The question addressed here is which biaxial strain in the (0001) plane brings the volume per atom of NaRhO2 (R-3m) to 11.22 Å³, to within 0.01 Å³, and it is answered by a series of PET-OMat-S calculations with UPET. Only the settings -0.75, 0, +0.75 and +1.5 % are admissible in the runs, which means that the search proceeds over these values alone.

The first run, at 0 %, gives 11.12 Å³.

As the current result is too low and stretching a crystal usually gives it more volume, the search continues on the side this indicates, with +0.75 %. That run gives 11.21 Å³. The run at +0.75 % gives 11.21 Å³, which is within the tolerance, so the search is complete after two runs.